# Biaxial strain in the (0001) plane and the strain normal to the plane of TiFeO3 (R-3)

At which biaxial strain in the (0001) plane does the strain normal to the plane of TiFeO3 (R-3) reach 1.1 %, within 0.2 %? PBE calculations in VASP answer this. The answer is limited to the computed settings, which are -2.4, -1.2, +1.2 and +2.4 %.

At -2.4 %, the starting point, the result is 2.4 %. So far the value is too high. It is known that a crystal that is stretched in a plane usually gets thinner across it. Accordingly +1.2 % is tried next and yields -1.2 %. A straight line through the last two runs reaches the target at about -1.1 %. The nearest available setting, -1.2 %, gives 1.2 %. The result meets the target of 1.1 % within the tolerance. The search is complete.